# Target work function within films with (0001) faces: candidate search

The work function is calculated with PBE in VASP for one candidate at a time, until one of 11 films with (0001) faces gives 4.70 eV within 0.04 eV. From previous calculations, the mean nearest-neighbour distance is available for each candidate. These values are given below.

| candidate | crystal structure | film | mean nearest-neighbour distance (Å) |
|---|---|---|---|
| Co(0001) | P6_3/mmc | 4.0 Å | 2.3910 |
| Al3Pd2(0001) | P-3m1 | 15.7 Å | 2.5604 |
| Al3Ni2(0001) | – | 12 Å, Ni at the surface | 2.4769 |
| NbCo3(0001) | P6_3/mmc | 8.3 Å | 2.4773 |
| ScAu3(0001) | P6_3/mmc | 7.2 Å | 2.8913 |
| Mg3Cd(0001) | – | 10 Å, Cd at the surface | 3.1384 |
| GaCu3(0001) | P6_3/mmc | 8.5 Å | 2.6095 |
| Zr3N2(0001) | R-3c | 7.9 Å | 2.1557 |
| AlCo2Si2(0001) | P-3m1 | 4.6 Å | 2.3444 |
| Pb(0001) | hcp | 14.9 Å | 3.4804 |
| CrSn2(0001) | – | 7 Å, Cr at the surface | 2.8575 |

For films with (0001) faces, earlier calculations indicate that the work function is mostly smaller where the mean nearest-neighbour distance is larger. Candidates are selected with this in mind.

1. First, AlCo2Si2(0001) is calculated. Its work function is 5.10 eV.
2. Too high. A larger mean nearest-neighbour distance is chosen next, that of GaCu3(0001) (2.6095 Å), which yields 4.70 eV.

This crystal is therefore the one that was sought, and the search ends.